Volume per atom of Sr3ZrTi2O9 (Cmmm) as a function of biaxial strain in the (001) plane

Target: a volume per atom of 12.62 Å³ (within 0.02 Å³) for Sr3ZrTi2O9 (Cmmm). The biaxial strain in the (001) plane is varied and each setting is calculated with r2SCAN in VASP. The entries for this crystal cover -2.25, -1.5, -0.75 and 0 % and no other settings.

The first run, at 0 %, gives 12.76 Å³. The last result is too high. As stretching a crystal usually gives it more volume, the next candidate is -1.5 %, whose run gives 12.49 Å³. By linear estimate from the last two runs, the target lies near -0.78 %. The run at -0.75 %, the closest setting available, gives 12.62 Å³. This value is close enough to 12.62 Å³, so no further runs are needed. Total: three runs.